## Finding the biaxial strain in the (001) plane at which HfSi3O8 (P2) reaches a set mean nearest-neighbour distance

Aim: find the biaxial strain in the (001) plane at which the mean nearest-neighbour distance of HfSi3O8 (P2) reaches 1.7979 Å, within 0.0010 Å. Calculations with PET-OMat-S in UPET answer this. The choice of setting is limited to -1.5, -0.75, 0, +0.75 and +1.5 %.

At 0 %, the first run gives 1.7928 Å.

The value so far is too low. Since stretching a crystal usually moves its atoms apart, the next setting is +1.5 %. It gives 1.8034 Å.

From the last two runs, a straight line puts the target at about +0.72 %. At +0.75 %, the closest setting, the run gives 1.7981 Å.

This lies within the tolerance. The search is complete after three runs.